We seek, among 13 crystals of three elements, a crystal with a refractive index of 2.8 to within 0.1. Each candidate is calculated in turn with r2SCAN+D4, using the unnamed code. All structures had first been relaxed with r2SCAN, and the present calculations were carried out on these relaxed structures. The table below gives the minimum direct gap of every candidate, taken from earlier calculations.

| candidate | minimum direct gap (eV) |
|---|---|
| Mg5Zn2O7 (C2/m) | 4.48 |
| BeCd2Se3 (Cc) | 1.78 |
| BiBrO (Pnma) | 3.31 |
| AlPO4 (I-4) | 6.50 |
| AlAgO2 (R-3m) | 3.38 |
| MgZnO2 (P3m1) | 3.00 |
| MgCd2Se3 (Cc) | 1.74 |
| MgZn4O5 (C2/m) | 2.41 |
| CaMg3Se4 (Cm) | 3.19 |
| In2TeS (Pmn2_1) | 1.59 |
| Zn2SeS (R3m) | 2.06 |
| NaMgF3 (Pnma) | 8.05 |
| MgSiP2 (I-42d) | 1.62 |

Earlier results for crystals of three elements show that those with a larger minimum direct gap mostly have a lower refractive index. This guides the choice among the candidates. A first calculation, for NaMgF3, gives 1.4. Being too low, this points towards a smaller minimum direct gap. The candidate MgZn4O5, with a minimum direct gap of 2.41 eV, gives 2.1. This is too low, so a crystal with a smaller minimum direct gap comes next: In2TeS, whose minimum direct gap is 1.59 eV. It gives 3.1. Joining the last two results by a straight line suggests a minimum direct gap of about 1.84 eV for the target. Among the crystals not yet calculated, BeCd2Se3, with 1.78 eV, lies nearest, and its result is 2.5. To raise the result, a crystal with a smaller minimum direct gap is chosen, namely MgSiP2 at 1.62 eV, and it yields 2.8. This is the crystal that was sought, and the search ends here.